This exercise looks for a band gap of 2.048 eV, within 0.200 eV, among 14 crystals that contain nitrogen. Candidates are run one after the other with TASK in GPAW. The crystal structures were relaxed with PBE before these calculations. For guidance we use the mean atomic mass, which is known for all candidates:

```
candidate	mean atomic mass (u)
Zr3Ge3N8 (R3)	43.12
GaN (zinc blende)	41.87
Ga4N3F3 (C2)	37.79
Zr3Si3N8 (R3)	33.57
AlBN2 (P3m1)	16.45
InN (zinc blende)	64.41
InBN2 (P3m1)	38.41
GaAlN2 (R3m)	31.18
MgSiN2 (Pna2_1)	20.10
Zr3Sn3N8 (R3)	52.99
GaInN2 (R3m)	53.14
Sc2GaN3 (P-3m1)	33.61
AlN (zinc blende)	20.49
Ga2InN3 (Immm)	49.38
```

Within crystals that contain nitrogen, earlier results show that the band gap is mostly smaller when the mean atomic mass is higher. Candidates are chosen with this in mind.

The search begins with MgSiN2, which gives 5.765 eV.

The result exceeds the target. We pick a crystal with a higher mean atomic mass, Ga2InN3 at 49.38 u, and obtain 1.337 eV.

The last two results, joined by a straight line, point to a mean atomic mass near 44.68 u. Running Zr3Ge3N8, whose mean atomic mass of 43.12 u is the nearest among those left, gives 2.079 eV.

This crystal meets the target of 2.048 eV, and the search stops here.